# Setting the lattice parameter b of ZrO2 (P2_1/c) by adjustment of share of Zr replaced by Lu

For ZrO2 (P2_1/c), the share of Zr replaced by Lu is varied until the calculated lattice parameter b equals 5.2746 Å within 0.0006 Å. All runs use MACE-MPA-0 in MACE 0.3.16. Calculations are available only at the following settings: 0, 6.25, 12.5 and 25 %.

An initial run is made at 0 % and gives 5.2682 Å.
The first run used the setting at one end of the available range, and its result was too low. Only settings on one side therefore remain, and the next run uses 12.5 %. It gives 5.2750 Å.
This is within the tolerance of the target, and the search ends.